For Au4SnPbP4 (Amm2), the pressure is varied until the lattice parameter b comes within 0.01 Å of 3.19 Å, with each setting calculated in SIESTA at the PBE level. Runs are restricted to the settings 0, 1, 2 and 4 GPa.

A first calculation at 1 GPa yields 3.25 Å. Because pressure usually shortens the lattice parameters and the current value is too high, 4 GPa is chosen for the next run. It yields 3.19 Å. This is within the tolerance around the target of 3.19 Å, and the search is ended after two runs.